Adjusting the pressure until Y3AlO6 (R3) has the required density

Goal: find the pressure at which Y3AlO6 (R3) has a density of 5.477 g/cm³ (±0.020 g/cm³). All runs used r2SCAN in VASP. Runs are only available at 0, 3, 6, 9 and 12 GPa.

I started at 0 GPa and got 5.139 g/cm³. Since pressure raises the density and the value so far is too low, 3 GPa is the next setting to try. It gives 5.241 g/cm³. A straight line through the last two runs reaches the target at about 9.9 GPa. The nearest available setting is 9 GPa, which gives 5.437 g/cm³. Correct direction, too small a step. Next run at 12 GPa: 5.532 g/cm³. The target of 5.477 g/cm³ lies between the results for 9 GPa and 12 GPa, which are adjacent settings, yet neither is within the tolerance. 9 GPa comes closest at 5.437 g/cm³. Linear interpolation puts the crossing near 10.3 GPa.